Search among 9 crystals of space group P3m1 for a minimum direct gap of 0.4 eV, within 0.1 eV. Each minimum direct gap is calculated separately, with SCAN in GPAW 26.7.0. The geometries come from an earlier relaxation with PBEsol.

The mean atomic mass of each candidate is already known:

```
candidate  mean atomic mass (u)
Al2BAs2P                   40.9
Al3SbAsP                   51.4
ZnHgSe2                   106.0
InAlN2                     42.5
Cd8Te5S3                  102.1
Al2GaSbP2                  51.2
Cd2SeS                     84.0
GaAlN2                     31.2
Al2GaAs2P                  50.8
```

In crystals of space group P3m1, the minimum direct gap is mostly smaller where the mean atomic mass is higher. Earlier results show this, and we use it to choose.

The search begins with Al2GaAs2P, whose minimum direct gap is 1.8 eV. Too high. Next comes a crystal with a higher mean atomic mass, Cd2SeS (84.0 u). Result: 1.1 eV. The last result is too high. So a crystal with a higher mean atomic mass is next: ZnHgSe2, with 106.0 u. It gives 0.2 eV. From the last two results, a straight line gives a mean atomic mass of about 101.1 u. The candidate Cd8Te5S3, at 102.1 u, is nearest. It gives 0.4 eV. The tolerance is met, so this is the crystal we wanted.